# Choice of share of Na replaced by Li for a required band gap in NaI (rock salt)

The band gap of NaI (rock salt) depends on the share of Na replaced by Li. Target: 3.583 eV, tolerance 0.040 eV. Each run is a PBEsol calculation in VASP. Results can be obtained only for 0, 25, 75 and 100 %.

The first run is at 25 %. It gives 3.687 eV. The value is above target. To find the direction, we run at 75 %. Result: 4.039 eV. The last two points, joined by a straight line, hit the target near 10 %. Next run: 0 %. Result: 3.583 eV. The target was 3.583 eV. This result is within the tolerance, so the search stops.